Task: set the strain along [100] under uniaxial stress so that the mean nearest-neighbour distance of Ba2ZrTiO6 (P4/mmm) is 2.165 Å, within 0.001 Å. Method: PET-OMAD-S. Program: UPET. The available settings are -1.2, 0, +1.2 and +2.4 %. No other setting can be run.

The first run, at 0 %, gives 2.175 Å.

The value is too high. We know that stretching a crystal usually moves its atoms apart. So we move to -1.2 %. The result is 2.165 Å.

This matches 2.165 Å within the tolerance. The search stops after two runs.